We have 10 crystals that contain arsenic and want one whose minimum direct gap is 1.211 eV, give or take 0.040 eV. The minimum direct gap is calculated with optB86b-vdW in VASP 6.6.1, one candidate at a time. Earlier calculations already give the mean nearest-neighbour distance of each candidate, listed below.

| candidate | structure | mean nearest-neighbour distance (Å) |
|---|---|---|
| BAs | zinc blende | 2.0823 |
| NaMgAs | P4/nmm | 2.7820 |
| AlAs | wurtzite | 2.4697 |
| CdSiAsP | I2_12_12_1 | 2.3787 |
| B3SbAs2 | P3m1 | 2.1050 |
| Ga3AlAs4 | P3m1 | 2.4686 |
| ZnSiAsP | I2_12_12_1 | 2.3296 |
| MgSiAs2 | I-42d | 2.4404 |
| K4CdAsP | R3m | 2.9457 |
| Cs4CdAsP | R3m | 3.1144 |

We lean on earlier results for crystals that contain arsenic, in which a larger mean nearest-neighbour distance mostly goes together with a smaller minimum direct gap. Our first calculation, for CdSiAsP, gives 1.084 eV. Since we fell short, the next candidate is ZnSiAsP, whose mean nearest-neighbour distance is smaller at 2.3296 Å. It comes out at 1.233 eV. This crystal meets the target of 1.211 eV, which completes the search.